The question here is simple: which biaxial strain in the (001) plane gives GaCuS2 (I-42d) a minimum direct gap of 2.181 eV, to within 0.008 eV? We answer it step by step with GLLB-SC calculations in GPAW. A separate method, HSE06, was used to relax the crystal structures before these calculations were run. Runs are possible at -1.5, -0.75, 0, +0.75 and +1.5 %, and at no other settings in between or beyond these.

A first run at +0.75 % returns 2.145 eV. We are below the target, and we cannot tell from one result which way to go. A run at -0.75 % gives 2.223 eV. Using a linear estimate based on the last two runs, the target should lie at about +0.06 %. We try 0 %, the nearest available setting, which gives 2.184 eV. This is within the tolerance, so the search ends here.